Finding the thickness of a film with (010) faces that gives InS (Pnnm) a chosen mean nearest-neighbour distance

Using PBE in GPAW, we look for the thickness of a film with (010) faces that brings the mean nearest-neighbour distance of InS (Pnnm) to 2.5806 Å, within 0.0040 Å. The answer has to come from a fixed set of settings, because runs are possible only at 5.3, 10.7, 16 and 21.4 Å.

Our first setting is 16 Å. It gives 2.5679 Å. The value lies below the target. A single run gives no direction, so we add a second run at 5.3 Å, which gives 2.6511 Å. Since 5.3 Å and 16 Å bracket the target, we try 10.7 Å, which lies between them, and get 2.5785 Å. That value lies close enough to the target, 2.5806 Å, and we stop after three runs.